## Finding which of the single layers that contain sulfur reach a wanted electron affinity

This section asks which of 10 single layers that contain sulfur reaches an electron affinity of 5.070 eV, to within 0.040 eV. Candidates are calculated one by one with PBE in GPAW. Before these calculations, all structures were relaxed with PBEsol.

The candidates are listed below together with their band gap. Each value is taken from earlier calculations.

| candidate | band gap (eV) |
|---|---|
| Zr2Hf2Se5S3 | 0.6 |
| ZrHf3S12 | 1.1 |
| Hf2SeS3 | 0.7 |
| TiPtSe2S2 | 0.2 |
| BiSbTe2S | 0.8 |
| Li3AlGa2S6 | 2.8 |
| Zr4TeSe3S4 | 0.3 |
| BiSb3Te2Se2S2 | 0.6 |
| ZrHfS6 | 1.1 |
| WMo3S8 | 1.8 |

Within single layers that contain sulfur, earlier results show a trend. Those whose band gap is larger mostly have an electron affinity that is smaller. This trend guides which candidate is taken next.

The search starts with WMo3S8, which gives 4.096 eV. Being below the target, this calls for a candidate with a smaller band gap. TiPtSe2S2, at 0.2 eV, gives 5.065 eV. TiPtSe2S2 gives 5.065 eV, which meets the target. In total, two runs were needed.